This search looked for the isotropic strain at which ZrS2 (CdI2 type) had a shortest interatomic distance of 2.539 Å, within 0.002 Å. All runs used PBE+D3(BJ) in the unnamed code. Calculations were possible only at -2, 0, +0.5 and +1.5 %, so the search was restricted to these settings.

A first run was made at 0 %. It gave 2.557 Å. So far the value had been too high. It is established that stretching the lattice lengthens the bonds, so -2 % was chosen for the next run, and it gave 2.538 Å. This was close enough to the target, and we stopped the search at that point. By interpolating between the runs, we estimated that exactly 2.539 Å lay at about -1.895 %.